## Finding the share of P replaced by Sb that gives BP (wurtzite) a chosen volume per atom

For BP (wurtzite), we look for the share of P replaced by Sb at which the volume per atom equals 15.35 Å³ within 0.30 Å³. Each run uses r2SCAN+D3(BJ) in the unnamed plane-wave code. Our calculations admit no settings other than 0, 16.7, 66.7, 83.3 and 100 %.

We start the search at 0 %, which gives 11.53 Å³.
An extreme setting starts the search, and its result falls short of the target. This leaves candidates on one side only. Among them, 16.7 % comes next and gives 12.42 Å³.
A straight line through the two latest runs meets the target near 72 %. The closest setting on offer is 66.7 %. It returns 15.41 Å³.
The value falls within the tolerance, which concludes the search.